# Search over pressure for a set volume per atom of Cd2AsCl (P3m1)

Goal for Cd2AsCl (P3m1): find the pressure that gives a volume per atom of 24.1 Å³, to within 0.2 Å³. Runs are done in GPAW at the PBEsol level. Calculations are limited to 0, 1.5, 3, 4.5 and 6 GPa.

Beginning with 0 GPa, the value comes out at 28.5 Å³.

Current value too high. As pressure lowers the volume per atom, 1.5 GPa is the setting to try now. It gives 27.1 Å³.

Straight-line estimate: 4.7 GPa. The run at 4.5 GPa, nearest to it, yields 24.1 Å³.

That is within the tolerance of the target, so the search stops here.